## Search for the pressure at which Si4Ge5Pb2C (P3m1) reaches a set mean nearest-neighbour distance

Aim: the pressure that brings the mean nearest-neighbour distance of Si4Ge5Pb2C (P3m1) to 2.352 Å, within 0.002 Å. Method: r2SCAN+rVV10 in VASP. The set of settings I can compute is fixed to 0, 1.5, 3, 4.5 and 6 GPa, and no other setting can be checked.

I begin with a run at 0 GPa and obtain 2.374 Å. The last run left the value too high. Given that pressure usually brings the atoms closer together, the next setting should be 1.5 GPa. With it I get 2.363 Å. From a straight line through the last two results, I expect the target near 3.0 GPa. At 3 GPa, the nearest setting I can use, the result is 2.352 Å. This is within the tolerance, so I stop here.